Screening crystals that contain tungsten for a chosen value of formation energy

Using PBEsol in VASP, we calculate the formation energy of 10 crystals that contain tungsten one at a time until one reaches −0.33 eV/atom, within 0.08 eV/atom.

For reference, the table lists the volume per atom of each candidate, taken from earlier calculations.

| candidate | structure | volume per atom (Å³) |
|---|---|---|
| TiCuW2 | R3m | 15.11 |
| MgWO4 | Cmcm | 13.25 |
| HfWSi | half-Heusler | 19.09 |
| WS2O | P6/mmm | 22.60 |
| TaW2CN2 | Amm2 | 10.38 |
| Ti2AlW | P4/mmm | 15.76 |
| NaW2O4 | spinel | 11.82 |
| NiPd2WSi2 | P3m1 | 13.29 |
| ZnCdW4O10 | Amm2 | 13.73 |
| Cd2WC2 | Imm2 | 18.37 |

Earlier results for crystals that contain tungsten show that those with a larger volume per atom mostly have a higher formation energy, and we use this to guide the choice of the next candidate.

Beginning with Cd2WC2, we find a formation energy of 1.05 eV/atom.

The result is too high, so we pick ZnCdW4O10, which has a smaller volume per atom of 13.73 Å³. Its calculation gives −1.56 eV/atom.

Taking the last two results as points on a straight line places the target at a volume per atom near 15.92 Å³. With 15.76 Å³, Ti2AlW is the nearest remaining candidate. It gives −0.29 eV/atom.

This crystal satisfies the target of −0.33 eV/atom, which ends the search.